Target Debye temperature within crystals that contain gallium: candidate search

The search covers 13 crystals that contain gallium, with a target Debye temperature of 310.8 K and a tolerance of 10.0 K. Calculations are made with PET-OMAD-S in UPET 0.3.1, one candidate at a time. The following table gives the mean atomic mass of each candidate, known in advance.

| candidate | structure | mean atomic mass (u) |
|---|---|---|
| GaIr2Bi | P-6m2 | 165.79 |
| AlGa2As2P | I-4m2 | 57.87 |
| AlGa2In2N5 | C222 | 46.61 |
| AlGaIn2N4 | Pm | 47.80 |
| Ti4Al3Ga | Cmmm | 42.77 |
| YAl2GaN4 | C2/m | 33.58 |
| Al2Ga4As3P2N | C2 | 52.80 |
| GaInSbAs | P3m1 | 95.31 |
| AlGa2InAs4 | P-42m | 72.62 |
| GaCuTeSe | Cc | 84.96 |
| ScGaCu2 | Heusler | 60.44 |
| AlGa3SbAs3 | P3m1 | 72.83 |
| Ga6Sb3AsP2 | Pmm2 | 76.71 |

Earlier results for crystals that contain gallium show that those with a higher mean atomic mass mostly have a lower Debye temperature. This is used to guide the choice of candidates.

For GaIr2Bi, the first candidate, the Debye temperature comes out as 215.1 K. Too low. A lower mean atomic mass is chosen next, that of GaInSbAs (95.31 u), which yields 213.4 K. GaInSbAs does not follow the rule of thumb, as its result moved away from the target. The mean atomic mass thus does not account for everything, and the search is continued. Since the value is too low, AlGa2InAs4 is calculated next for its lower mean atomic mass of 72.62 u. The result is 291.5 K. The result is too low. ScGaCu2, whose mean atomic mass is lower at 60.44 u, follows and gives 308.8 K. The search among the crystals ends here, since this one fulfils the condition.